## Searching crystals of space group Cmmm for a given bulk modulus

Out of 12 crystals of space group Cmmm, which one has a bulk modulus of 77 GPa, within 9 GPa? We calculate bulk modulus one candidate at a time with WC in SIESTA. Earlier calculations give us the mean nearest-neighbour distance for each candidate, listed here:

| candidate | mean nearest-neighbour distance (Å) |
|---|---|
| In3Pb | 3.277 |
| LiAg2Br3 | 2.810 |
| Al3In | 2.961 |
| Mg3ZnO4 | 2.112 |
| Pb4TeSe3 | 3.084 |
| NbW | 2.781 |
| RuWO4 | 1.961 |
| Hg4TeSe3 | 2.872 |
| Al3Sn | 2.987 |
| Al3Ga | 2.834 |
| MgAl3 | 2.923 |
| Na2YTe2F | 2.713 |

Looking at earlier results for crystals of space group Cmmm, we see that a larger mean nearest-neighbour distance usually comes with a lower bulk modulus. That tells us where to look. Our first calculation is for MgAl3, and it gives 67 GPa. This is too low. A crystal with a smaller mean nearest-neighbour distance is next. This is Hg4TeSe3, with a mean nearest-neighbour distance of 2.872 Å. It gives 74 GPa. That matches the target of 77 GPa within the tolerance, so this crystal is the one we wanted.